### Finding the strain along [010] under uniaxial stress that gives LiZnSb (P6_3mc) a target uniaxial stress

We look for the strain along [010] under uniaxial stress at which LiZnSb (P6_3mc) has a uniaxial stress of 1.90 GPa, within 0.20 GPa, using LDA calculations in SIESTA. Calculations are available only at the following settings: -2.4, -1.2, +1.2 and +2.4 %.

Starting at -2.4 %, the run gives -2.03 GPa. So far the result is too low. It is known that more stretching needs more tensile stress. The search therefore continues with -1.2 % and obtains -1.01 GPa. The linear estimate from the last two runs is about +2.2 %. We take +2.4 %, the nearest setting available, and obtain 1.88 GPa. This lies within the tolerance of the target, so the search ends after three runs.